**Finding a crystal with a given net spin moment per atom among crystals of space group Pmmm**

For 9 crystals of space group Pmmm, the aim was to find one with a net spin moment per atom of 1.27 μB, within 0.05 μB. The net spin moment per atom was obtained one candidate at a time, with PBE in VASP 6.6.1. Earlier calculations have already provided the mean nearest-neighbour distance of every candidate. These values are listed here:

```
candidate   mean nearest-neighbour distance (Å)
Fe2PdPt                                    2.69
Mn7Co                                      2.50
MnCo3                                      2.47
FeNiPdRh                                   2.62
Cr3TlB4                                    2.03
BaSrCoNiO5                                 2.06
SrMnSO                                     2.31
IrRu2MoO8                                  1.97
Fe3Ni4Hg                                   2.51
```

For crystals of space group Pmmm, a larger mean nearest-neighbour distance has been found in earlier results to go mostly with a larger net spin moment per atom. The choice was guided by this. The search was started with Mn7Co, which gave 0.09 μB. Too low a result was obtained, and the next candidate, Fe2PdPt, was picked for its larger mean nearest-neighbour distance of 2.69 Å. Its result is 1.65 μB. The last two results, joined by a straight line, reach the target at a mean nearest-neighbour distance of about 2.64 Å. The candidate nearest to this, FeNiPdRh (2.62 Å), gave 1.24 μB. This crystal is therefore the one that was looked for, and the search was ended there.